## Sheets that contain iodine: screening by electron affinity

Which of 10 sheets that contain iodine has an electron affinity of 3.86 eV, within 0.07 eV? The electron affinity is calculated with LDA in GPAW, one candidate at a time. The geometries were relaxed with rev-vdW-DF2 prior to these calculations. Earlier calculations provide the band gap for all candidates, as shown here.

| candidate | form | band gap (eV) |
|---|---|---|
| MnI2 | 2 layers | 0.723 |
| Ge2IN | 2 layers | 0.783 |
| BiIO | single layer | 1.423 |
| TlAuI4 | 2 layers | 0.177 |
| Na2ReI6 | 2 layers | 0.473 |
| LiAgReI6 | single layer | 0.228 |
| TlI | 3 layers | 2.094 |
| Sn2SbS2I3 | single layer | 1.078 |
| TiMnI6 | single layer | 0.278 |
| PbI2 | 2 layers | 2.289 |

Within sheets that contain iodine, earlier data link a larger band gap with a smaller electron affinity in most cases. This guides the choice, and the rule is not applied beyond sheets that contain iodine.

First candidate: BiIO, giving 5.07 eV. The result exceeds the target. Next is PbI2, whose band gap is larger at 2.289 eV, and it gives 3.87 eV. The search stops here, since this crystal meets the target. Total: two runs.